Tuning the mean nearest-neighbour distance of ZrHf2Se6 (P-31m) by number of layers

The target is a mean nearest-neighbour distance of 2.6713 Å for ZrHf2Se6 (P-31m), with a tolerance of 0.0002 Å. The setting varied is number of layers, and each point is calculated with MACE-MPA-0+D3(BJ) in MACE 0.3.16. No settings other than 1, 2, 3 and 4 layers can be run.

At 4 layers, the first calculation yields 2.6707 Å. Too low a value from the first run, made at the outermost setting, leaves one side to search. Running 3 layers next yields 2.6713 Å. That matches the target of 2.6713 Å within the tolerance, and the search stops here.